Among 8 point defects in crystals that contain scandium, the task is to find a crystal whose maximum gap near the Fermi level is 0.69 eV to within 0.07 eV. The maximum gap near the Fermi level is calculated with PBE, in VASP 6.6.1, candidate by candidate. Earlier calculations give the following distance to the site's neighbours for each candidate.

```
candidate	crystal structure	defect	mean distance to neighbours (Å)
ScTa2AlO8	Imm2	P-doped, cell of 36 atoms	2.409
YSc2Al2N5	R3m	O-doped, cell of 40 atoms	2.251
Sc2GaN3	P-3m1	Cd-doped, cell of 24 atoms	2.320
Sc2Ge2S5	–	20% N, sheet	2.479
ScBiO3	R3c	Sn-doped, cell of 30 atoms	2.246
CaSc2SnO6	R3	Y-doped, cell of 40 atoms	2.264
Sc3InN4	Fmmm	S-doped, cell of 32 atoms	2.476
ScAl3N4	Pmm2	8.33% Si	1.794
```

Earlier results suggest that, within point defects in crystals that contain scandium, the maximum gap near the Fermi level is mostly smaller where the distance to the site's neighbours is larger. This informs the next choice.

1. The search starts with Sn-doped ScBiO3, which gives 2.36 eV.
2. That is too high. The next candidate has a larger distance to the site's neighbours: Sc2Ge2S5 with 20% N (2.479 Å), which gives 0.69 eV.

This crystal is the one sought, and the search ends.